**Determination of the biaxial strain in the (10-10) plane at which ZnO (wurtzite) attains a target band gap**

Calculations with HSE06 in VASP were used to find the biaxial strain in the (10-10) plane that brings the band gap of ZnO (wurtzite) to 2.444 eV within 0.010 eV. The computed settings are restricted to -2.4, -1.2, 0, +1.2 and +2.4 %.

The first run, at +1.2 %, gives 2.401 eV. This is below the target. A single run does not show which direction to take, so a second run was made at 0 %, giving 2.473 eV. The results at the neighbouring settings 0 % and +1.2 % enclose the target of 2.444 eV, and both miss it by more than the tolerance. The closest value, 2.473 eV, belongs to 0 %. Linear interpolation places the target near +0.5 %.